A target ionisation energy among films that contain boron

This workflow searches 11 films that contain boron for one whose ionisation energy equals 4.5 eV to within 0.1 eV, calculating candidates one after another with LDA in VASP 6.6.1.

Each candidate's band gap has been calculated before, and the table below summarizes these results.

| candidate | crystal structure | film | band gap (eV) |
|---|---|---|---|
| LiBSe2(11-20) | P3m1 | 7.0 Å | 1.270 |
| B3PN2(100) | Imm2 | 5.5 Å | 1.516 |
| AlBAs2(11-20) | R3m | 5.5 Å | 0.441 |
| B3SbAs2(100) | Imm2 | 6.9 Å | 0.332 |
| B6AsP2N3(10-10) | P31m | 8.7 Å | 0.490 |
| B3SbAsP(11-20) | P3m1 | 3.4 Å | 1.198 |
| NbBO4(110) | I4_1/amd | 6.5 Å | 2.776 |
| BP(110) | zinc blende | 6.4 Å | 0.473 |
| BN(11-20) | wurtzite | 5.1 Å | 3.794 |
| B2PN(11-20) | R3m | 5.8 Å | 1.044 |
| GaB2AsN2(010) | Cm | 7.5 Å | 1.029 |

The choice is guided by earlier results for films that contain boron, where the ionisation energy is mostly higher when the band gap is larger.

The search starts with B3SbAsP(11-20), and the calculation gives 5.6 eV. Since the result lies above the target, a crystal with a smaller band gap is taken next: AlBAs2(11-20), at 0.441 eV, which gives 4.5 eV. With this value the crystal meets the requirement, and no further candidates need to be calculated.